This search looks for the biaxial strain in the (001) plane that gives Al3Ga2Sb5 (Cm) a minimum direct gap of 0.73 eV, with a tolerance of 0.01 eV. All runs use PBEsol+D3 in SIESTA. Geometries were taken from a prior relaxation with PBE. Runs are available only at -4.5, -3, -1.5 and 0 %.

The run at -3 % comes first and gives 0.71 eV. This is too low, and one run does not show which way to go. A second run at -1.5 % gives 0.66 eV. Because the last change moved away from the target, the next run goes to -4.5 % and yields 0.74 eV. This is within the tolerance. The search ends after three runs.